At which thickness of a film with (0001) faces does the electron affinity of SiO2 (P3_221) come to 4.097 eV, within 0.008 eV? We run PBE+D3(BJ) calculations in GPAW 26.7.0 to find out. These calculations start from structures that we relax beforehand with PBEsol. We restrict the search to 5.4, 9.1, 12.7 and 16.3 Å, since the setup allows runs at these settings only.

Our first run uses 9.1 Å and returns 4.196 eV.
This is too high, and one run does not show which way to go, so we make a second run at 16.3 Å. It gives 4.096 eV.
This is within the tolerance, so the search ends.